Search over pressure for a target lattice parameter b in AlIn3As3P (Pm)

This section determines the pressure that gives AlIn3As3P (Pm) a lattice parameter b of 4.197 Å, within 0.006 Å, from PBE calculations in CP2K. The available settings are limited to 0, 1.5, 3, 4.5 and 6 GPa.

The first run, at 6 GPa, gives 4.140 Å.

We know that pressure usually shortens the lattice parameters. As the present value is too low, the search continues with 3 GPa and obtains 4.195 Å.

This lies within the tolerance of the target, and the search ends here.